Which of 10 crystals that contain oxygen has a mean nearest-neighbour distance of 2.15 Å, within 0.01 Å? We calculate the mean nearest-neighbour distance candidate by candidate with AM05 in VASP.

We start from the mean atomic mass, which is known for all candidates:

| candidate | structure | mean atomic mass (u) |
|---|---|---|
| LaVO3 | cubic perovskite | 47.57 |
| Zn3CdO4 | P3m1 | 46.57 |
| LiZr2PO6 | P4/mmm | 31.64 |
| NbGaPb2O6 | P4/mmm | 67.30 |
| TiO2 | P6_3/mmc | 26.62 |
| Li2O | antifluorite | 9.96 |
| Cu2O | antifluorite | 47.70 |
| NaNb2HO6 | R3 | 30.58 |
| AlInO3 | R3c | 37.96 |
| TaAlGe2O6 | Fm-3m | 44.92 |

Among crystals that contain oxygen, a higher mean atomic mass mostly goes with a larger mean nearest-neighbour distance, according to earlier results. We use this to pick the next candidate.

For Cu2O, the first candidate, we obtain a mean nearest-neighbour distance of 2.20 Å. The result lies above the target. We move to a lower mean atomic mass and choose TaAlGe2O6 (44.92 u), which yields 2.04 Å. Too low. Next comes LaVO3, with a higher mean atomic mass of 47.57 u. We obtain 2.08 Å. After three runs, we stop the search. Judging from the results and the rule that guides the search, the wanted crystal has a mean atomic mass between 47.57 u and 47.70 u. No remaining candidate has a mean atomic mass in this interval. Of the computed crystals, Cu2O comes closest, with 2.20 Å.